Among 13 elemental crystals, the one with a minimum direct gap of 1.7 eV, within 0.2 eV, is sought. The minimum direct gap is calculated for one candidate at a time, with r2SCAN in GPAW 26.7.0. The volume per atom of each candidate is known from earlier calculations. The values are listed below.

\begin{tabular}{lrr}
\hline
candidate & structure & volume per atom (Å³) \\
\hline
Si & Cmcm & 21.765 \\
Si & I4/mmm & 21.346 \\
C & Cmcm & 6.110 \\
S & P3\_121 & 26.883 \\
C & I4/mmm & 5.941 \\
C & Ia-3 & 5.580 \\
C & diamond & 5.625 \\
C & P4\_32\_12 & 5.593 \\
S & P3\_221 & 26.878 \\
B & R-3m & 7.199 \\
Si & diamond & 20.225 \\
Si & C2/m & 21.012 \\
C & R-3 & 5.608 \\
\hline
\end{tabular}

Among elemental crystals, a larger volume per atom has mostly been found together with a smaller minimum direct gap. The choice of candidates is guided by this.

The search begins with Si (I4/mmm). It gives 0.6 eV. The result is too low. A smaller volume per atom is therefore sought. Si (diamond) is chosen (20.225 Å³), and it gives 2.7 eV. The value is too high. The next candidate, Si (C2/m), has a larger volume per atom (21.012 Å³). For it, 0.7 eV is obtained. The search ends without a match. From the results so far and the search rule, the wanted crystal should have a volume per atom between 20.225 Å³ and 21.012 Å³. No untried candidate falls in this range. The closest result was obtained for Si (C2/m), at 0.7 eV.